### Biaxial strain in the (001) plane needed for a chosen in-plane stress in RbInH8N4 (P4/n)

Target: an in-plane stress of -0.204 GPa for RbInH8N4 (P4/n), within 0.050 GPa. Setting: biaxial strain in the (001) plane. Method: PBEsol in VASP 6.6.1. Runs can be done only at -1.5, -0.75, +0.75 and +1.5 %, and at no other settings.

First up is -0.75 %, giving -0.068 GPa. The value so far is too high. Since more stretching needs more tensile stress, the next run uses -1.5 %, which gives -0.325 GPa. The target of -0.204 GPa lies between what -1.5 % and -0.75 % give, and those two are neighbours, so no setting remains to try. Neither result is within tolerance. The best available is -1.5 % with -0.325 GPa, and linear interpolation suggests about -1.15 %.